# A prescribed density for LuMn4Al8 (I4/mmm) and the pressure required to reach it

For LuMn4Al8 (I4/mmm), the pressure is sought at which the density amounts to 5.459 g/cm³, with a tolerance of 0.020 g/cm³. Calculations with MACE-MPA-0 in MACE serve to find it. The settings open to calculation are restricted to 0, 2, 4 and 8 GPa.

At 0 GPa, the first run yields 5.263 g/cm³.

Because the current result is too low and pressure raises the density, the search proceeds to 4 GPa. The value found there is 5.462 g/cm³.

This is within the tolerance, and the search ends.